We look for the biaxial strain in the (0001) plane at which MgH2O2 (P-3m1) has a volume per atom of 8.07 Å³, within 0.02 Å³. The runs use PBE+D3(BJ) in GPAW 26.7.0. Calculations exist for 0, +1, +2 and +3 % and for no other settings.

Starting at 0 % yields 7.95 Å³. So far the result is too low. We know that stretching a crystal usually gives it more volume. This points to +1 %, which gives 8.08 Å³. The value is close enough. The search ends after two runs. For exactly 8.07 Å³, interpolation gives about +0.92 %.